**Searching among crystals of space group Fm-3m that contain chlorine for a crystal with a target minimum direct gap**

The task is to find, among 17 crystals of space group Fm-3m that contain chlorine, one with a minimum direct gap of 6.714 eV ± 0.200 eV. Candidates are calculated one after another with GLLB-SC in GPAW. The structures used here had been relaxed beforehand with a different method, r2SCAN. Known values of the mean atomic mass for the candidates are as follows.

| candidate | mean atomic mass (u) |
|---|---|
| CsTlCl3 | 88.73 |
| K3BiCl6 | 53.90 |
| K2AgSbCl6 | 52.05 |
| K3InCl6 | 44.48 |
| Rb2TiCl6 | 47.94 |
| Cs2AgPCl6 | 61.74 |
| K3SbCl6 | 45.18 |
| Rb2PtCl6 | 64.30 |
| Cs2GeCl6 | 61.24 |
| Cs2YAgCl6 | 67.53 |
| Cs2PbCl6 | 76.19 |
| Cs2PtCl6 | 74.84 |
| Tl2SnCl6 | 82.24 |
| Cs2LiYCl6 | 57.44 |
| Cs2TiCl6 | 58.49 |
| Rb2SnCl6 | 55.82 |
| K3ScCl6 | 37.50 |

Earlier results for crystals of space group Fm-3m that contain chlorine show that those with a higher mean atomic mass mostly have a smaller minimum direct gap. This guides the choice of the next candidate. Starting with Tl2SnCl6, the calculated minimum direct gap is 4.567 eV. Since the value is too low, the next crystal should have a lower mean atomic mass. The choice is Rb2PtCl6, at 64.30 u, and it yields 3.293 eV. This runs against the rule of thumb: the result for Rb2PtCl6 lies further from the target. The mean atomic mass is therefore not the only thing that matters, and the search proceeds. Because the last result falls short of the target, K3ScCl6 is taken next for its lower mean atomic mass of 37.50 u. Its result is 7.128 eV. The straight line through the two latest results reaches the target at a mean atomic mass near 40.39 u, so K3InCl6, at 44.48 u the nearest remaining choice, is calculated next. It gives 6.620 eV. This crystal is the one that was looked for, so the search ends here.